Among 12 crystals of three elements, is there one whose transverse speed of sound comes to 2.280 km/s, within 0.090 km/s? The transverse speed of sound of each candidate is worked out in turn, using SevenNet-l3i5 in SevenNet 0.13.0. The table that follows sets out the volume per atom for each candidate, taken from earlier calculations.

\begin{tabular}{lrr}
\hline
candidate & structure & volume per atom (Å³) \\
\hline
La3InO & Pm-3m & 26.8 \\
Mg4GeSn & P4/mmm & 24.2 \\
TiWC & P3m1 & 12.6 \\
Zn3TeO6 & R3 & 11.3 \\
Zr5AgSn3 & P6\_3/mcm & 22.1 \\
Mg3BN3 & P4/mmm & 10.9 \\
TiVSi4 & F222 & 13.3 \\
CdSnAs2 & P-4m2 & 29.6 \\
HfTaW4 & F-43m & 18.0 \\
Nb6InPt & P-4m2 & 18.2 \\
TaNbC2 & Pmmn & 11.4 \\
Y2Si2Se7 & C2/m & 29.2 \\
\hline
\end{tabular}

Earlier results for crystals of three elements show that those with a larger volume per atom mostly have a lower transverse speed of sound, which helps to guide the choice.

Beginning with TiVSi4, we obtain a transverse speed of sound of 3.905 km/s. That is too high, so the next candidate should have a larger volume per atom: La3InO, with 26.8 Å³. It gives 1.613 km/s. From the last two results, the linear estimate is a volume per atom of about 22.9 Å³. Zr5AgSn3 comes nearest among those not yet tried, with 22.1 Å³, and gives 2.283 km/s. This crystal is the one the search set out to find.